**Finding a crystal with the right band gap among crystals of space group R-3m**

Using r2SCAN in VASP 6.6.1, we calculate the band gap of one candidate at a time, looking among 11 crystals of space group R-3m for one that gives 3.1 eV within 0.2 eV. Before these calculations, the crystal structures had been relaxed with a different method, PBE+D3(BJ). We already have the mean atomic mass for all the candidates, as listed here.

| candidate | mean atomic mass (u) |
|---|---|
| Y2Se3 | 82.95 |
| NiO2 | 30.23 |
| NiCl2 | 43.20 |
| HgBiO2 | 110.39 |
| Sb2Se3 | 96.09 |
| NiTe | 93.15 |
| MgCl2 | 31.74 |
| MgIn2Se4 | 81.40 |
| Ta2Mo2O11 | 48.65 |
| Ga2Te3 | 104.45 |
| CaCl2 | 36.99 |

A useful pattern from earlier results: among crystals of space group R-3m, a higher mean atomic mass mostly comes with a smaller band gap. We will use this as a guide.

First up is HgBiO2, for which we obtain 0.0 eV. Too low. The next candidate should have a lower mean atomic mass, so we take MgIn2Se4, at 81.40 u, and get 0.9 eV. We are below the target, so we go to Ta2Mo2O11, whose mean atomic mass of 48.65 u is lower. This gives 3.0 eV. This lies within the tolerance, so the search ends with this crystal.